This search looks for the biaxial strain in its plane that gives Bi2Se3 (single layer) a film height of 6.84 Å, within 0.02 Å. Each run is a calculation with PBE in GPAW. Runs were possible at a fixed set of values, namely 0, +1, +2 and +3 %.

We start at +2 %. The result is 6.89 Å. So far the value is too high. To learn which way to move, we also run at +1 %. That gives 6.96 Å. The last two runs define a straight line. It hits the target at roughly +2.7 %. At +3 %, the nearest setting, the value is 6.81 Å. Here the search comes up empty. The target of 6.84 Å falls between the results of the neighbouring settings +2 % and +3 %. Neither one is close enough. +3 % comes nearest, with 6.81 Å. Interpolating in a straight line suggests the target would be reached at about +2.6 %.